Screening crystals that contain silicon for a target minimum direct gap

Among 10 crystals that contain silicon, the search looks for one whose minimum direct gap comes to 4.672 eV, give or take 0.200 eV, calculating candidates one by one with LAK in VASP. The geometry of each crystal came from an earlier relaxation with PBE, a method other than the one used for the values here.

What is known beforehand is the mean atomic mass of each crystal, listed in the table below.

| candidate | structure | mean atomic mass (u) |
|---|---|---|
| Si2CO6 | C2 | 18.2 |
| SiGe | P3m1 | 50.4 |
| HfSi2GeO8 | I-4m2 | 36.3 |
| ZrSi2N4 | I-42d | 29.1 |
| SiGe3 | P6_3mc | 61.5 |
| SiGe | Pm | 50.4 |
| TiSi3O8 | C2/m | 21.7 |
| FeSi | P2_13 | 42.0 |
| SiO2 | Cc | 20.0 |
| TiSiC2 | P6_3mc | 25.0 |

The choice is guided by a trend seen in earlier results for crystals that contain silicon: those with a higher mean atomic mass mostly have a smaller minimum direct gap.

1. For SiGe (P3m1), the first crystal tried, the result is 1.050 eV.
2. The result falls short, which calls for a crystal with a lower mean atomic mass. The choice falls on TiSiC2, at 25.0 u, and the calculation gives 1.386 eV.
3. Since the value is below the target, the search moves to a crystal with a lower mean atomic mass, namely Si2CO6 (18.2 u), which gives 6.905 eV.
4. On a linear estimate from the last two results, the target lies at a mean atomic mass near 21.0 u. TiSi3O8, with 21.7 u, is the closest of the remaining crystals and gives 2.404 eV.
5. Following a straight line through the last two points leads to a mean atomic mass of about 19.9 u. The best match left is SiO2, with 20.0 u, and the calculation returns 5.814 eV.

After five runs, the search ends without a match. Judging by the results gathered so far and the rule that steered the search, the crystal we are looking for should have its mean atomic mass somewhere between 20.0 u and 21.7 u, yet none of the candidates still untried falls in that window. The nearest result came from SiO2, at 5.814 eV.